Which biaxial strain in the (001) plane brings the in-plane stress of Na2Ti2Sb2O (I4/mmm) to 2.3 GPa, within 0.3 GPa? MACE-MPA-0 calculations in MACE are made at several settings to find out. Runs are available only at -2.4, -1.2, +1.2 and +2.4 %.

Starting at −1.2 % gives a value of −2.0 GPa. It is known that more stretching needs more tensile stress. The value so far being too low, +1.2 % was chosen next and gave 1.7 GPa.

The last step went the right way but not far enough, so the next run is at +2.4 %. It gives 3.1 GPa. Settings +1.2 % and +2.4 % are next to each other and their results enclose the target of 2.3 GPa. Neither is close enough. The closer of the two is +1.2 %, at 1.7 GPa. On a straight line between them, the target lies near +1.7 %.